The task is to pick out, from 11 crystals of space group C2, one with a band gap of 0.564 eV within 0.100 eV. The candidates are calculated singly with PBEsol in VASP. For each candidate, the mean nearest-neighbour distance is known from calculations done before. The values are:

```
candidate     mean nearest-neighbour distance (Å)
Al8Cu3Rh                                     2.49
CaAgAuSiS4                                   2.29
Cu6HS2Cl                                     1.94
TaNb2CN2                                     2.22
V2FeCuO7                                     1.77
Ge2CO6                                       1.55
Nb2Ag2N3F3                                   2.03
Si2GeSnO8                                    1.67
Nb6As5P                                      2.57
Sc3Ga2InN6                                   2.17
NaAl2Ag3B2S8                                 2.12
```

We lean on earlier results for crystals of space group C2, in which a larger mean nearest-neighbour distance mostly goes together with a smaller band gap.

Starting with NaAl2Ag3B2S8, we get a band gap of 2.118 eV. Too high. Going to a larger mean nearest-neighbour distance, we tried Al8Cu3Rh (2.49 Å) and got 0.000 eV. A straight line through the last two results puts the target at a mean nearest-neighbour distance of about 2.39 Å. Of the candidates left, CaAgAuSiS4 comes closest, with 2.29 Å, and it gives 0.520 eV. With that, we have found the crystal we wanted, and no further candidates need checking.